An effective hole mass of 1.01 mₑ, within 0.05 mₑ, is sought among 11 crystals that contain rubidium. For this purpose, the candidates are calculated individually with SIESTA at the LDA level. Earlier calculations provide the minimum direct gap of every candidate, as summarised in the table below.

| candidate | structure | minimum direct gap (eV) |
|---|---|---|
| RbInS2 | I-42d | 1.78 |
| RbLiS | P4/nmm | 3.06 |
| RbNaPb2Br6 | P4/mmm | 1.24 |
| Rb2Zn3TeN2 | P6/mmm | 0.83 |
| RbBiS2 | R-3m | 1.62 |
| RbNaPb2F6 | P4/mmm | 3.29 |
| RbInTe2 | I4/mcm | 1.17 |
| RbH | rock salt | 2.42 |
| RbNaPb2I6 | P4/mmm | 1.04 |
| RbMgBO3 | P6_3/mmc | 4.26 |
| Rb3TaNb2O9 | Cm | 2.19 |

Among crystals that contain rubidium, earlier results indicate that the effective hole mass is mostly larger where the minimum direct gap is larger. This trend was used in selecting candidates. The calculation for RbInS2, chosen as the first candidate, gives 0.66 mₑ. This result is too low, so a crystal with a larger minimum direct gap is taken next: RbH, with a minimum direct gap of 2.42 eV. It gives 0.68 mₑ. Since the value is too low, the search moves to a larger minimum direct gap. For RbLiS, with 3.06 eV, 0.99 mₑ is obtained. This is within the tolerance of the target, 1.01 mₑ, and this crystal is therefore identified as the one sought. The search ended after three runs.